## Which of the films that contain titanium has the wanted density of states near the Fermi level?

Using PBEsol in the unnamed plane-wave code, we calculate the density of states near the Fermi level of 13 films that contain titanium one at a time until one reaches 0.55 states/eV per atom, within 0.03 states/eV per atom.

The table lists the mean nearest-neighbour distance of every candidate, taken from earlier calculations.

```
candidate          crystal structure                     film  mean nearest-neighbour distance (Å)
TiNiGe2(100)                  Pmn2_1                    7.7 Å                                2.449
TiAl2Co3(001)                      –  12 Å, Ti at the surface                                2.423
TiTaCN(11-20)                    R3m                    7.7 Å                                2.067
Ti3CN2(100)                     C2/m                    4.5 Å                                2.056
Ti2CS(11-20)                P6_3/mmc                    7.9 Å                                2.151
TiNbC2(110)                   P4/mmm                   11.0 Å                                2.122
TiCrC2(11-20)                   R-3m                    5.9 Å                                1.946
Ti2CoIrSi4(100)                    –   8 Å, Co at the surface                                2.368
Ti2AlO5(001)                    Cmcm                    9.7 Å                                1.845
Hf3TiC4(110)                  P4/mmm                    9.1 Å                                2.200
Ti6Al5Ga(001)                   C2/m                   11.8 Å                                2.764
Ti2Ta4C3(10-10)                    –   8 Å, Ti at the surface                                2.117
Ti2CoCuSb2(11-20)                R3m                    4.2 Å                                2.404
```

For films that contain titanium, earlier results link a larger mean nearest-neighbour distance to a higher density of states near the Fermi level in most cases. We let this steer the search. We start with TiCrC2(11-20), whose density of states near the Fermi level comes out at 0.60 states/eV per atom. Since the value lies above the target, we move to a smaller mean nearest-neighbour distance and take Ti2AlO5(001), at 1.845 Å. It yields 0.57 states/eV per atom. This is the crystal we are looking for, so the search stops here.